A crystal with a chosen work function, picked from films that contain nitrogen

Among 9 films that contain nitrogen, which one has a work function of 3.290 eV, within 0.070 eV? PBE calculations in VASP are run for one candidate at a time.

Known mean nearest-neighbour distance, taken from earlier calculations, per candidate:

| candidate | crystal structure | film | mean nearest-neighbour distance (Å) |
|---|---|---|---|
| Al4GaN5(100) | C2/m | 4.2 Å | 1.82 |
| Hf2TiCN2(10-10) | P-3m1 | 8.3 Å | 2.08 |
| Zr3CN2(001) | I4/mmm | 7.0 Å | 2.26 |
| ZrN(001) | rock salt | 11.5 Å | 2.25 |
| Hf2CN(110) | P4/mmm | 6.9 Å | 2.24 |
| Zr4C3N(11-20) | R-3m | 8.3 Å | 2.23 |
| ZrHfN2(110) | P4/mmm | 9.1 Å | 2.22 |
| Mo2N(11-20) | R-3m | 7.3 Å | 2.06 |
| ZrTi2N3(001) | Immm | 13.9 Å | 2.11 |

For films that contain nitrogen, earlier results indicate that the work function is mostly smaller where the mean nearest-neighbour distance is larger. The search uses this to decide which candidate to try.

First candidate: Hf2CN(110), with 2.855 eV. That is too low. So the next candidate has a smaller mean nearest-neighbour distance: Zr4C3N(11-20), with 2.23 Å. It gives 3.325 eV. This is the one that was looked for, with the target of 3.290 eV met.